## Finding the biaxial strain in the (001) plane at which MnFeCo3Ni3 (P-4m2) reaches a chosen volume per atom

This part asks at which biaxial strain in the (001) plane the volume per atom of MnFeCo3Ni3 (P-4m2) comes to 10.880 Å³, with a tolerance of 0.010 Å³. To answer this, calculations were run with PBEsol in VASP. Calculations can only be carried out at the following settings: 0, +1.2, +2.4 and +3.6 %.

The first run, at 0 %, gives 10.590 Å³. The current result is too low. From physics it is known that stretching a crystal usually gives it more volume. Following this, the next run used +1.2 % and gave 10.694 Å³. Following a straight line through the last two points, the target should be reached at about +3.3 %. At +3.6 %, the closest setting available, the result is 10.878 Å³. Since this lies within the tolerance, no further runs are needed.